Which of 16 crystals that contain selenium has a band gap of 2.50 eV, within 0.10 eV? The band gap is calculated with mBJ in VASP 6.6.1, one candidate at a time. The crystal structures were relaxed beforehand with r2SCAN, a different method from the one used for the values here. For all candidates the mean atomic mass is known beforehand. The table below gives it.

| candidate | structure | mean atomic mass (u) |
|---|---|---|
| SiGeSe2S2 | C2 | 53.80 |
| SrMoSe4 | I4_1/a | 83.24 |
| MgZn2SeS2 | I-4m2 | 49.69 |
| Ge2SnTe2Se | Cm | 99.69 |
| Zr3HfSe8 | C222 | 90.33 |
| Ca3ZnSe4 | Pm-3m | 62.69 |
| Na2HgSe2 | I4/mmm | 80.90 |
| MgSe | rock salt | 51.64 |
| Ge6Sn2TeSe7 | Pm | 84.60 |
| AlAgHg2Se4 | I-42m | 106.49 |
| Sn8Se5S3 | C2/m | 90.04 |
| Bi3SbTe5Se | Cm | 146.57 |
| Mg2PbTe2Se | Imm2 | 98.33 |
| K6ZnSe4 | P6_3mc | 55.99 |
| Cd5TeSe4 | I-4m2 | 100.55 |
| GaIn3Te2Se2 | F222 | 103.42 |

To choose among the candidates, we use what earlier results for crystals that contain selenium show: a higher mean atomic mass mostly comes with a smaller band gap.

The first candidate is Na2HgSe2, with a band gap of 2.23 eV. That is too low, so the next candidate has a lower mean atomic mass: Ca3ZnSe4, with 62.69 u. It gives 0.46 eV. With Ca3ZnSe4 the value moved away from the target. The mean atomic mass is a useful guide but not a complete one, so we continue. Since the result lies below the target, we turn to a crystal with a lower mean atomic mass. This is MgZn2SeS2, at 49.69 u, and it gives 3.53 eV. A straight line through the last two results puts the target at a mean atomic mass of about 54.05 u. Of the candidates left, SiGeSe2S2 comes nearest (53.80 u), and it gives 2.52 eV. With this result the search is complete, and this is the crystal that was looked for.